This search targets a mean nearest-neighbour distance of 1.925 Å, within 0.002 Å, for BP (wurtzite). The variable is the pressure, and LDA calculations in VASP supply each value. Only the settings 0, 2.5, 5, 7.5 and 10 GPa enter the calculations, so the answer must come from among them.

The search starts at 0 GPa, where the result is 1.943 Å. The value so far is too high. Since pressure usually brings the atoms closer together, the search moves to 5 GPa, which gives 1.925 Å. The value now falls within the tolerance, which ends the search after two runs.